## Exercise: the lattice parameter c of WN (WC type) as a function of the share of W replaced by Mo

Suppose we need WN (WC type) with a lattice parameter c of 2.892 Å, within 0.003 Å. Which share of W replaced by Mo achieves this? Calculations with r2SCAN+SOC in the unnamed code will tell. Calculations are available only at the following settings: 0, 25, 50, 75 and 100 %.

A first calculation at 100 % returns 2.842 Å. Our first choice was an extreme setting, and it produced a value that is too low. Only one side of the range is left to search. Running 75 % gives 2.857 Å. Fitting a straight line to the last two results puts the target at roughly 17 %. Running at 25 %, the nearest setting, gives 2.880 Å. Moving further in the same direction, to 0 %, we obtain 2.893 Å. With this result inside the tolerance, the search ends after four runs.